I have 14 antimony-doped crystals that contain silicon to choose from, and I want one with a substitution energy of 1.382 eV within 0.100 eV. I compute the substitution energy for one candidate at a time, with PBEsol in Quantum ESPRESSO 7.5.

Earlier calculations already provide the distance to the site's neighbours of each candidate. I list these values here.

```
candidate   crystal structure                      defect  mean distance to neighbours (Å)
FeCo2Si               Heusler  Sb-doped, cell of 32 atoms                            2.516
SiGe4Sn3                P-43m  Sb-doped, cell of 32 atoms                            2.707
MoSi2                  P6_222  Sb-doped, cell of 27 atoms                            2.713
SrSi2                  P4_332  Sb-doped, cell of 24 atoms                            2.661
TiPt6Si2                  P-6  Sb-doped, cell of 27 atoms                            2.750
Si3Ge3N8                   Cc  Sb-doped, cell of 28 atoms                            2.049
SiGeSn2O8                Cmmm  Sb-doped, cell of 48 atoms                            2.049
SnGeSiC                  P3m1  Sb-doped, cell of 36 atoms                            2.267
YRu2Si2                I4/mmm  Sb-doped, cell of 25 atoms                            2.548
NiPt5SiGe3               Amm2  Sb-doped, cell of 30 atoms                            2.641
MoSiC2                   P3m1  Sb-doped, cell of 32 atoms                            2.090
Si3Ge7                   Imm2  Sb-doped, cell of 30 atoms                            2.630
SiSn7                   P-43m  Sb-doped, cell of 32 atoms                            2.896
NiSi2                fluorite  Sb-doped, cell of 24 atoms                            2.462
```

Earlier results for antimony-doped crystals that contain silicon indicate that the substitution energy tends to be lower when the distance to the site's neighbours is larger, so I chose candidates with this in mind.

First I calculated Sb-doped MoSiC2, and the substitution energy is 2.829 eV. Above target, so the next candidate is Sb-doped NiSi2, with a larger distance to the site's neighbours of 2.462 Å. It gives 1.859 eV. Drawing a straight line through the two latest results suggests a distance to the site's neighbours of roughly 2.645 Å. The closest remaining crystal is Sb-doped NiPt5SiGe3, at 2.641 Å, which yields 0.749 eV. A straight line through the last two results puts the target at a distance to the site's neighbours of about 2.539 Å. Of the remaining candidates, Sb-doped YRu2Si2 comes nearest (2.548 Å), and it gives 1.345 eV. With this result, I have found the crystal I was looking for, after four runs.